Calculations with PET-OMAD-S in UPET 0.3.1 are used to determine the biaxial strain in the (0001) plane at which Hf2NbMoN4 (P-6m2) has a mean nearest-neighbour distance of 2.1889 Å, to within 0.0007 Å. No settings other than -0.5, 0, +0.5 and +1 % were considered in the runs.

The search opens with a run at 0 %, which gives 2.1930 Å.

The current value is too high, and the physics offers a clear guide here: stretching a crystal usually moves its atoms apart. Following this, the search turns to -0.5 %, where the value is 2.1887 Å.

This meets the target of 2.1889 Å within the tolerance, which concludes the search after two runs.